I search for the thickness of a film with (11-20) faces that brings the band gap of CdTe (wurtzite) to 1.408 eV ± 0.030 eV, calculating with revPBE+D3(BJ) in CP2K 2026.2. Before these calculations, all structures were relaxed with PBE. I can run calculations only at the following settings: 7, 9.3, 11.7 and 14 Å.

My first run is at 9.3 Å. It gives 1.742 eV. That is too high, and one run does not show which way to go, so I try 7 Å. It gives 1.959 eV. The value moved away from the target, so I go the other way, to 14 Å. It gives 1.407 eV. This meets the target within the tolerance, which ends the search after three runs.

All runs from this brief appear below in the order in which they were made.

| thickness (Å) | band gap (eV) |
|---|---|
| 9.3 | 1.742 |
| 7 | 1.959 |
| 14 | 1.407 |